### Volume per atom of TaNb3Ga4O16 (C2) as a function of strain along [001] under uniaxial stress

At which strain along [001] under uniaxial stress does the volume per atom of TaNb3Ga4O16 (C2) equal 10.453 Å³, within 0.010 Å³? r2SCAN calculations in VASP are used to answer this. Runs are available at -3.6, -2.4, -1.2 and 0 % and at no intermediate or further settings.

The first calculation is done at -1.2 % and gives 10.580 Å³.

It is known that stretching a crystal usually gives it more volume. With the current value too high, this points to -3.6 % as the next setting. The run gave 10.446 Å³.

This meets the target within the tolerance. The search stops here, with two runs made in total.